Finding the thickness of a film with (10-10) faces at which Pd (hcp) has the required density of states near the Fermi level

This section looks for the thickness of a film with (10-10) faces at which the density of states near the Fermi level of Pd (hcp) is 2.300 states/eV per atom, within 0.006 states/eV per atom. All runs use PBEsol in SIESTA 5.4.2. Calculations can be carried out only at the following settings: 4.7, 9.4, 14.1 and 18.8 Å.

At 9.4 Å, the first run gives 2.238 states/eV per atom. The result lies below the target, but one run cannot tell which way to move. At 18.8 Å, the second run gives 2.304 states/eV per atom. The search is complete, since this value is within the tolerance.